The aim was to find, among 13 crystals of two elements, a crystal with a minimum direct gap of 2.31 eV within 0.20 eV. Calculations used DD-RSH-CAM in VASP 6.6.1, one candidate after another. The structures used here had been relaxed with r2SCAN+rVV10. The mean atomic mass of each candidate is known and given in the table.

| candidate | mean atomic mass (u) |
|---|---|
| BN (P-6m2) | 12.4 |
| BN (Fmm2) | 12.4 |
| BN (R3m) | 12.4 |
| Se2C (rutile) | 56.7 |
| SnSe (Pnma) | 98.8 |
| BN (P6_3/mmc) | 12.4 |
| BN (wurtzite) | 12.4 |
| GeSe (Pnma) | 75.8 |
| HfS2 (CdI2 type) | 80.9 |
| Te2C (rutile) | 89.1 |
| SnS2 (CdI2 type) | 60.9 |
| CS2 (rutile) | 25.4 |
| PbO (Pbcm) | 111.6 |

Among crystals of two elements, a higher mean atomic mass mostly goes with a smaller minimum direct gap, according to earlier results. This trend guided the search.

The first calculation, for HfS2, gives 2.80 eV.

To lower the result, we chose Te2C, whose mean atomic mass is higher (89.1 u). This gives 2.40 eV.

Its value matches 2.31 eV within the tolerance, so this crystal is the one we looked for.